# Matching the density of HfCo6Si3Ge3 (P-6m2) to a target value through the strain along [11-20] under uniaxial stress

At which strain along [11-20] under uniaxial stress does the density of HfCo6Si3Ge3 (P-6m2) come to 8.455 g/cm³, within 0.006 g/cm³? This is determined with MACE-MPA-0 in MACE 0.3.16. No settings other than -1.5, -0.75, 0, +0.75 and +1.5 % were considered in the runs.

At 0 %, the first run yields 8.424 g/cm³.

So far the value is too low. -1.5 % is tried next, since stretching a crystal usually lowers its density. It gives 8.487 g/cm³.

A straight line through the last two runs reaches the target at about -0.74 %. The nearest available setting, -0.75 %, gives 8.456 g/cm³.

With this, the tolerance is satisfied. In total, three runs were made.